## Target effective electron mass in crystals of space group C2/m

We search 11 crystals of space group C2/m for an effective electron mass of 0.25 mₑ, within 0.01 mₑ. One candidate is calculated at a time, with PBEsol in VASP. Below is the band gap for each candidate. These values come from earlier calculations.

<table>
<tr><th>candidate</th><th>band gap (eV)</th></tr>
<tr><td>ScIn3Cu4O8</td><td>0.72</td></tr>
<tr><td>HfSi3O8</td><td>3.39</td></tr>
<tr><td>Y6ScInN8</td><td>0.44</td></tr>
<tr><td>Na2BiSbTe4</td><td>0.75</td></tr>
<tr><td>NaLiS2</td><td>1.36</td></tr>
<tr><td>YSc6InN8</td><td>0.31</td></tr>
<tr><td>Al2InCu3O6</td><td>1.32</td></tr>
<tr><td>LaGaAu2O4</td><td>0.95</td></tr>
<tr><td>K4AgAuSb2</td><td>1.00</td></tr>
<tr><td>NaLiAl2O4</td><td>5.51</td></tr>
<tr><td>Mg3CdO4</td><td>2.33</td></tr>
</table>

In earlier results for crystals of space group C2/m, the band gap and the effective electron mass mostly rise together. A larger band gap points to a larger effective electron mass. This guides the search. First candidate: NaLiAl2O4. Result: 0.44 mₑ. Too high. We pick a candidate with a smaller band gap, HfSi3O8 (3.39 eV). The result is 0.85 mₑ. HfSi3O8 goes the wrong way. The band gap alone does not decide the result. We continue. A crystal with a smaller band gap was required, since the result was too high. For YSc6InN8, with 0.31 eV, the calculation yielded 0.25 mₑ. This crystal is the match. The search took three runs.